## Search among point defects in crystals that contain selenium for a target change in volume per atom

To find which of 12 point defects in crystals that contain selenium reaches a change in volume per atom of -1.04 % within 0.09 %, the change in volume per atom is calculated for one candidate after another with r2SCAN+D3(BJ) in VASP. From earlier calculations, the distance to the site's neighbours values are as follows.

| candidate | crystal structure | defect | mean distance to neighbours (Å) |
|---|---|---|---|
| TaWTe2Se2 | P3m1 | As-doped, cell of 24 atoms | 2.577 |
| Ta2Mo2Se7S | P3m1 | 4.76% As | 2.522 |
| W2SeS3 | P2_1/m | 8.33% N | 2.005 |
| Mo4Te5Se3 | Pm | 10% P | 2.418 |
| BiSbTe2Se | R3m | As-doped, cell of 30 atoms | 2.777 |
| MoSeS | P-6m2 | P-doped, cell of 24 atoms | 2.376 |
| Hf3SeS5 | P3m1 | Cl-doped, cell of 36 atoms | 2.646 |
| W2Te2SeS | P3m1 | Cl-doped, cell of 24 atoms | 2.558 |
| SbSeI | Pnma | 12.5% Te | 3.001 |
| Hf2SeS3 | P3m1 | In-doped, cell of 24 atoms | 2.614 |
| BiSe | P-3m1 | Cl-doped, cell of 36 atoms | 2.973 |
| TaMoSeS3 | P3m1 | I-doped, cell of 24 atoms | 2.834 |

For point defects in crystals that contain selenium, previous results link a larger distance to the site's neighbours to a larger change in volume per atom in most cases, which informs the next choice. Starting with In-doped Hf2SeS3 gives a change in volume per atom of -0.73 %. This is too high, so the next candidate has a smaller distance to the site's neighbours: Cl-doped W2Te2SeS, with 2.558 Å. It gives 1.10 %. The result for Cl-doped W2Te2SeS moved away from the target, against the rule of thumb. Distance to the site's neighbours alone does not decide the outcome. The search continues. Since the value is above the target, a candidate with a smaller distance to the site's neighbours follows: W2SeS3 with 8.33% N, at 2.005 Å. Result: -1.06 %. This crystal meets the criterion, so no further candidates are checked.